This section reports on a search among 13 crystals of space group Imm2 that contain germanium for one with a density of 5.32 g/cm³, with a tolerance of 0.10 g/cm³. Each candidate is calculated in turn with PBE in Quantum ESPRESSO.

The table below gives the known mean atomic mass for every candidate.

```
candidate	mean atomic mass (u)
VW3Si4Ge4	83.8
Sc2GeTe3Se	89.2
Si5Ge	35.5
Sc2GeTe2Se2	82.2
VMo3Si4Ge4	61.8
GeSb2Te2Se2	104.2
PtGe3Se2S2	79.4
SiGe8C	62.1
TiSiGe	49.5
GeBi2Te2Se2	129.1
Ge2N2O	37.9
Ti3VSi4Ge4	49.8
Si5Ge2C3	32.2
```

Earlier results for crystals of space group Imm2 that contain germanium show that those with a higher mean atomic mass mostly have a higher density, and this guides the choice of candidates.

1. The search started from GeBi2Te2Se2, for which the calculated density is 6.66 g/cm³.
2. As the value is too high, the search moved to a lower mean atomic mass, taking GeSb2Te2Se2 (104.2 u). The outcome was 5.68 g/cm³.
3. A linear estimate from the last two results suggests a mean atomic mass of roughly 95.1 u. The closest remaining candidate is Sc2GeTe3Se, with 89.2 u, whose calculation yielded 5.27 g/cm³.

This identifies the crystal sought, and no further candidates need to be examined.